Finding the thickness of a hydrogen-capped film with (110) faces that gives SiC (zinc blende) a chosen electron affinity

Our task is to find the thickness of a hydrogen-capped film with (110) faces for which the electron affinity of SiC (zinc blende) comes to 3.0 eV, allowing a deviation of 0.1 eV. The calculations are done with LDA in CP2K. Keep in mind that a different method, PBE, was used to relax the crystal structures before these calculations were done. The available settings are 4.6, 7.7, 10.8 and 13.9 Å. Any answer therefore has to be one of these values.

Our first calculation is at 13.9 Å. The result is 3.3 eV. We started at the edge of the range of settings. That result was too high, which left only the settings on one side as candidates. Of these, 7.7 Å came next, with a result of 3.0 eV. This result meets the target within the tolerance, so we stopped the search at this point.